The aim was to find the share of Rb replaced by Na at which the mean nearest-neighbour distance of Rb (bcc) reached 3.63 Å, within 0.06 Å. This was answered with PET-OMat-S calculations in UPET 0.3.1. No runs were possible between or beyond the listed settings, which were 0, 50, 75 and 100 %.

The first run, at 75 %, gave 3.98 Å. The value was too high. With only one run, the direction was unknown, so a second run followed at 50 %, giving 4.31 Å. The step had led away from the target, and a run on the other side at 100 % gave 3.63 Å. This was within the tolerance, and the search ended after three runs.